For Ba3Ti2SnO9 (Amm2), the strain along [001] under uniaxial stress was sought at which the minimum direct gap equalled 2.62 eV to within 0.01 eV. All runs used PBE in Quantum ESPRESSO 7.5. No runs could be made outside the settings 0, +0.8, +1.6 and +2.4 %.

The starting point was +0.8 %. The result was 2.53 eV.

The first value was below the target. A probe at +1.6 % was made next and yielded 2.62 eV.

This satisfied the target value, 2.62 eV, within the tolerance. The search was stopped after two runs.